**Searching over the biaxial strain in the (0001) plane for a wanted density of Zn3CdS4 (P3m1)**

For Zn3CdS4 (P3m1), we want to find the biaxial strain in the (0001) plane at which the density comes to 4.280 g/cm³, within 0.010 g/cm³. We answer this with calculations using PET-OMat-S+D3(BJ) in UPET. The settings available to us are limited to -1.5, 0, +1.5 and +3 %, so the search has to stay within these values.

The search starts at 0 %, where the result is 4.360 g/cm³. Let us use what we know from physics. The current value is too high, and stretching a crystal usually lowers its density. That points us toward +3 %, and the calculation gives 4.193 g/cm³. A straight line through the last two runs reaches the target at about +1.4 %. The nearest setting available is +1.5 %, and it gives 4.274 g/cm³. This is within the tolerance, so we stop. In total the search needed three runs.